This section determines the biaxial strain in the (111) plane at which the volume per atom of CuBr (zinc blende) reaches 22.65 Å³, within 0.04 Å³, using PET-MAD-S 1.6 calculations in UPET. Calculations are available only at the settings -1, 0, +1 and +2 %.

A first calculation at 0 % yields 22.51 Å³. It is known that stretching a crystal usually gives it more volume. As the result so far is too low, the search moves to +2 %, where the value is 22.94 Å³. The last two runs, joined by a straight line, point to roughly +0.7 %. At +1 %, the closest setting that can be used, the result is 22.73 Å³. Between the neighbouring settings 0 % and +1 % the result passes the target of 22.65 Å³, yet neither value is within the tolerance. The best available approximation is +1 %, which gives 22.73 Å³. Linear interpolation places the target at roughly +0.6 %.